# Search over pressure for the wanted lattice parameter c of Si8Ge3C5 (Pm)

The question for Si8Ge3C5 (Pm) is at which pressure its lattice parameter c reaches 11.069 Å, within 0.020 Å. We are answering it with r2SCAN calculations in VASP. The available settings are 0, 5, 10 and 20 GPa, and nothing in between can be run.

The first run, at 20 GPa, gives 10.843 Å. Our current value is too low, and pressure usually shortens the lattice parameters. That tells us which side to search, so the next setting was 10 GPa, giving 11.022 Å. Since the last step was in the right direction but too short, we pushed on to 5 GPa, which gives 11.130 Å. This search finds no suitable setting. The results for 5 GPa and 10 GPa, which are neighbours, enclose 11.069 Å without either falling inside the tolerance. 10 GPa gets closest, with 11.022 Å, and a linear interpolation suggests about 7.8 GPa would be needed.

The runs above are summed up in the table that follows, in the order we ran them.

| pressure (GPa) | c (Å) |
|---|---|
| 20 | 10.843 |
| 10 | 11.022 |
| 5 | 11.130 |